We have 11 crystals of space group Pmmm. We look for one with a Debye temperature of 199 K, within 20 K. Each candidate is calculated separately with PBEsol, using the unnamed plane-wave code.

From earlier calculations, each candidate has a known mean nearest-neighbour distance. The table gives them.

| candidate | mean nearest-neighbour distance (Å) |
|---|---|
| Ag3Pt | 2.804 |
| Sc3InN4 | 2.235 |
| Pb2TeSe | 3.090 |
| AlNiCuIr | 2.507 |
| AgPtW3Mo3 | 2.779 |
| ZrTa3C4 | 2.226 |
| TiCu2Mo | 2.581 |
| Ni5Cu4Pd3Sn4 | 2.652 |
| HfTa3C4 | 2.225 |
| Sc3AlN4 | 2.156 |
| Sc3GaN4 | 2.187 |

Earlier results for crystals of space group Pmmm show that those with a larger mean nearest-neighbour distance mostly have a lower Debye temperature. We use this to choose the next candidate. For AgPtW3Mo3, the first candidate, we get 373 K. We are too high. A crystal with a larger mean nearest-neighbour distance should help. Pb2TeSe has 3.090 Å and gives 193 K. This is the crystal sought. We found it after two runs.